Among 12 crystals that contain aluminium, a crystal with a bulk modulus of 145 GPa ± 5 GPa is sought. Candidates are calculated one by one with PET-OMat-S in UPET.

The formation energy of each candidate, known from earlier calculations, is listed below.

| candidate | structure | formation energy (eV/atom) |
|---|---|---|
| Al2InAsN2 | I-4m2 | −0.402 |
| Al7Ag | R-3m | −0.012 |
| Ti2AlRu | Heusler | −0.437 |
| Al3NiPd | P3m1 | −0.678 |
| Al5InSb4As2 | Cm | −0.213 |
| Al3Ni4Cu | P4/mmm | −0.513 |
| AlIn3B2Sb3P3 | P31m | 0.001 |
| Al3In2Bi5 | R3m | 0.090 |
| Sc3Al2GaN6 | P3m1 | −1.349 |
| YSc4AlN6 | Cm | −1.731 |
| Al6GaIn | Immm | 0.093 |
| AlIn4Sb2P3 | R3m | −0.144 |

Earlier results for crystals that contain aluminium show that those with a higher formation energy mostly have a lower bulk modulus. This guides the choice of candidates.

1. The first candidate is Al3Ni4Cu. Its bulk modulus comes out as 164 GPa.
2. This is too high, so a crystal with a higher formation energy is next: Al5InSb4As2, with a formation energy of −0.213 eV/atom. It gives 51 GPa.
3. The straight line through the two latest results reaches the target near a formation energy of −0.463 eV/atom. The nearest candidate left is Ti2AlRu, at −0.437 eV/atom, which gives 145 GPa.

This crystal satisfies the tolerance for the target value 145 GPa, which ends the search after three runs.